A prescribed mean nearest-neighbour distance for Ga2TeSe (single layer) and the biaxial strain in its plane required to reach it

It is asked at which biaxial strain in its plane the mean nearest-neighbour distance of Ga2TeSe (single layer) reaches 2.537 Å, within 0.001 Å. The question is answered by calculations with PBE in GPAW 26.7.0. The settings open to calculation are restricted to -0.5, 0, +0.5 and +1 %.

The starting point is 0 %, for which 2.540 Å is found.

Because the current result is too high and stretching a crystal usually moves its atoms apart, the search proceeds to -0.5 %. The value found there is 2.537 Å.

This is within the tolerance, and the search ends.